Using PBEsol in GPAW, the density of states near the Fermi level is calculated candidate by candidate until one of the 10 films that contain iron comes within 0.03 states/eV per atom of 1.06 states/eV per atom.

The table below lists the mean nearest-neighbour distance of each candidate, taken from earlier calculations.

| candidate | crystal structure | film | mean nearest-neighbour distance (Å) |
|---|---|---|---|
| FeRu(0001) | – | 8 Å, Fe at the surface | 2.5374 |
| Fe7Mo2(001) | – | 13 Å, Mo at the surface | 2.4431 |
| Mg2ZnFeO4(110) | – | 8 Å, Fe at the surface | 2.1118 |
| Fe2TeSe(11-20) | P-6m2 | 7.8 Å | 2.4099 |
| FeNi(001) | Pmma | 12.9 Å | 2.4444 |
| Fe2Co3Si4(111) | – | 9 Å, Fe at the surface | 2.2766 |
| Mn2FeNi(110) | P4mm | 3.5 Å | 2.4133 |
| FeCo4(100) | C2/m | 7.1 Å | 2.3975 |
| TiFe2Sn(110) | Heusler | 6.3 Å | 2.5288 |
| Fe2SiGe(010) | Pmn2_1 | 5.5 Å | 2.3725 |

Guided by earlier results for films that contain iron, the search assumes that a larger mean nearest-neighbour distance mostly means a higher density of states near the Fermi level.

The search begins with FeRu(0001), which gives 1.36 states/eV per atom.

Too high. The search turns to Mn2FeNi(110), whose mean nearest-neighbour distance of 2.4133 Å is smaller, and finds 0.94 states/eV per atom.

By a linear estimate from the last two results, the target corresponds to a mean nearest-neighbour distance of about 2.4488 Å. Among those left, FeNi(001) is nearest with 2.4444 Å. It gives 0.80 states/eV per atom.

The result for FeNi(001) moved away from the target, against the rule of thumb, so mean nearest-neighbour distance is not all that counts. The search goes on. Since the value is below the target, a candidate with a larger mean nearest-neighbour distance is chosen: TiFe2Sn(110), at 2.5288 Å. Its result is 1.05 states/eV per atom.

That makes it the crystal sought, and the search stops after four runs.